Goal: pick, from 10 crystals of two elements, a crystal with a minimum direct gap of 4.37 eV within 0.20 eV. The minimum direct gap comes from r2SCAN+D4 runs in VASP 6.6.1, one candidate at a time. Before these runs, PBE relaxes each crystal structure. Each candidate's mean atomic mass is already known and appears below.

```
candidate          mean atomic mass (u)
SiO2 (C222_1)                     20.03
SiO2 (rutile)                     20.03
SiO2 (P6_222)                     20.03
CO2 (P4_12_12)                    14.67
MgO (zinc blende)                 20.15
KI (CsCl type)                    83.00
CsAu (CsCl type)                 164.94
HgTe (P3_221)                    164.09
MgF2 (Pa-3)                       20.77
Si3N4 (P6_3/m)                    20.04
```

For crystals of two elements, earlier results link a higher mean atomic mass to a smaller minimum direct gap in most cases, and the search follows this trend.

First, SiO2 (rutile) yields 5.96 eV. Too high. The next choice is KI, with a higher mean atomic mass of 83.00 u, and it returns 4.29 eV. The result lies within the tolerance, so this is the crystal we look for, found after two runs.